The aim is to find the share of In replaced by Al at which InAs (wurtzite) has a band gap of 1.502 eV, to within 0.080 eV. The runs use PBEsol in VASP 6.6.1. Only a fixed set of settings can be run here: 0, 33.3, 66.7, 83.3 and 100 %.

The search begins at 33.3 %, with a result of 0.384 eV. That falls short of the target. A second run at 66.7 % should show the direction, and it gives 1.133 eV. The linear estimate from the last two runs is about 83 %. The closest available setting is 83.3 %, and it gives 1.456 eV. Good enough. The search is finished.